We search for the strain along [001] under uniaxial stress that brings the volume per atom of Ta3SiC4 (P-43m) to 13.108 Å³ ± 0.005 Å³. All runs use PBEsol in VASP 6.6.1. Only the settings 0, +1, +2 and +3 % can be used.

The first run, at 0 %, gives 13.016 Å³.

The last result is too low, and stretching a crystal usually gives it more volume. The next setting is +2 %. It yields 13.078 Å³.

Drawing a straight line through the last two results gives about +3.0 %. At +3 %, the nearest setting, the result is 13.109 Å³.

The result meets the target of 13.108 Å³ within the tolerance. The search ends after three runs.